# Selecting from crystals of two elements by transverse speed of sound

Task: among 10 crystals of two elements, find one whose transverse speed of sound is 4.0 km/s, within 0.2 km/s. Candidates are computed one after another. We use PET-OMAD-S in UPET.

From earlier calculations we have the following volumes per atom.

```
candidate   structure  volume per atom (Å³)
SrP             P-62m                 27.45
Ag3Pd      Cu3Au type                 16.03
Nb3Al5           Pmmm                 16.06
SiP2             Pa-3                 15.30
VN            WC type                  8.33
Si11Sn             Cm                 21.03
PtBi2            Pa-3                 25.27
Al3Cu            Cmmm                 14.68
Ta2Ag            Fmmm                 17.21
Si2C               Cm                 13.28
```

We limit the rule to crystals of two elements. For these, earlier results show that a larger volume per atom mostly means a lower transverse speed of sound. The next candidate is chosen accordingly.

The first candidate is SrP. Its transverse speed of sound comes out as 2.8 km/s. This is too low. So a crystal with a smaller volume per atom comes next. That is PtBi2, with a volume per atom of 25.27 Å³. It gives 1.4 km/s. This result of PtBi2 runs against the guide. So the volume per atom is not the only thing that counts. We go on with the search. To bring the value up, Nb3Al5 is taken next, with a smaller volume per atom of 16.06 Å³. It gives 3.9 km/s. This crystal meets the target of 4.0 km/s. The search stops here.